Target mean nearest-neighbour distance among crystals of three elements

This record asks which of 13 crystals of three elements has a mean nearest-neighbour distance of 2.253 Å, to within 0.030 Å. The mean nearest-neighbour distance is calculated for one candidate at a time with MACE-MPA-0 in MACE. Each candidate's mean atomic mass, known in advance, is as follows.

| candidate | mean atomic mass (u) |
|---|---|
| HfSi5C6 (Pm) | 32.6 |
| HfCu3Sb2 (P4mm) | 102.1 |
| Hf2SN (Pmm2) | 100.8 |
| CaHfSi2 (Amm2) | 68.7 |
| Fe3CoPt (P4mm) | 84.3 |
| InCoSn2 (P-6m2) | 102.8 |
| Rh6WMo (P-6m2) | 112.2 |
| Rb4GeO4 (P-1) | 53.2 |
| ScNbGe2 (Pmn2_1) | 70.8 |
| YScN2 (P4/nmm) | 40.5 |
| TiAlRu (I4mm) | 58.6 |
| BaCd2P2 (P-3m1) | 84.8 |
| PdAs2O6 (P-31m) | 39.1 |

Among crystals of three elements, a higher mean atomic mass has mostly gone with a larger mean nearest-neighbour distance in earlier results. The search used this as a guide.

Starting with HfCu3Sb2, the calculated mean nearest-neighbour distance is 2.697 Å. The value is above the target, so TiAlRu is chosen for its lower mean atomic mass of 58.6 u. Its result is 2.613 Å. With the result too high, the next choice is HfSi5C6, which has a lower mean atomic mass (32.6 u). The calculation gives 1.917 Å. Taking the last two results as points on a straight line places the target at a mean atomic mass near 45.2 u. With 40.5 u, YScN2 is the nearest remaining candidate. It gives 2.266 Å. As this is close enough to the target of 2.253 Å, no further crystals were examined.